Here the search runs over 9 crystals that contain titanium: the aim is a formation energy of −0.394 eV/atom, within 0.090 eV/atom, and each candidate is calculated on its own with SevenNet-0 in SevenNet. For each candidate, the mean nearest-neighbour distance has already been calculated. Those values are as follows.

```
candidate            mean nearest-neighbour distance (Å)
YTi2AuO6 (Pmn2_1)                                   1.95
TiZn3 (Cu3Au type)                                  2.78
Ti2GaFe3 (P6_3/mmc)                                 2.51
HfTiPb2O6 (R3m)                                     2.08
Ca2TiSnO6 (P4/mmm)                                  2.13
Ti2NbAlC2 (P3m1)                                    2.26
Hf2TiNbO8 (P1)                                      2.04
Ti3WSi8 (Amm2)                                      2.50
TiTaCN (P-6m2)                                      2.20
```

Previous results for crystals that contain titanium suggest a useful rule: where the mean nearest-neighbour distance is larger, the formation energy is mostly higher too. The search makes use of this.

The first candidate is Ti2NbAlC2, with a formation energy of −0.773 eV/atom.

Since the value is below the target, a crystal with a larger mean nearest-neighbour distance comes next. Ti3WSi8, whose mean nearest-neighbour distance is 2.50 Å, yields −0.451 eV/atom.

With that result, the search has found its crystal, after two runs.